Which of 14 crystals of three elements has a minimum direct gap of 1.79 eV, within 0.20 eV? Candidates are calculated one after another with r2SCAN in VASP. Relaxed structures served as input, obtained beforehand with LDA.

Each candidate's mean atomic mass, known beforehand, is given in the following table.

```
candidate  structure  mean atomic mass (u)
Sr3Mo2O9        R-3c                    43
Li2SO3            Cc                    16
MgGeN2        Pna2_1                    31
MgSiAs2       Pna2_1                    51
ZrHfO4          Pmmn                    56
Y2Sc3N5         R-3m                    38
SrAgAs      P6_3/mmc                    90
MgPbSe2          R3m                    97
Mg2ZnO3       P2_1/m                    27
Si4GeSn5        Imm2                    78
Hf3SnO8         Amm2                    65
LiSi2N3       Cmc2_1                    18
AlInSe3     P6_3/mmc                    76
In3As2P         Imm2                    88
```

Earlier results for crystals of three elements show that those with a higher mean atomic mass mostly have a smaller minimum direct gap. This guides the choice among the candidates.

The first candidate is Mg2ZnO3, with a minimum direct gap of 4.13 eV.

Too high a value calls for a higher mean atomic mass. The candidate Hf3SnO8, with 65 u, is calculated next and gives 3.90 eV.

With the result too high, MgPbSe2 is chosen for its higher mean atomic mass of 97 u. It returns 1.87 eV.

This crystal matches the target of 1.79 eV and is the one that was looked for. The search ends after three runs.